## Finding the share of Ga replaced by Al that gives GaAs (zinc blende) a chosen linear thermal expansion coefficient at 300 K

The goal is to find the share of Ga replaced by Al that gives GaAs (zinc blende) a linear thermal expansion coefficient at 300 K of 4.46 ×10⁻⁶/K, within 0.10 ×10⁻⁶/K. Calculations with PBEsol in VASP are used for this. The set of possible settings is 0, 25, 50, 75 and 100 %, and no others can be run.

The first calculation is at 25 %. The result is 5.49 ×10⁻⁶/K. This is too high. One result is not enough to tell which way to change the setting. I therefore tried 75 %, which gives 4.42 ×10⁻⁶/K. This result is within the tolerance of the target. The search ends here.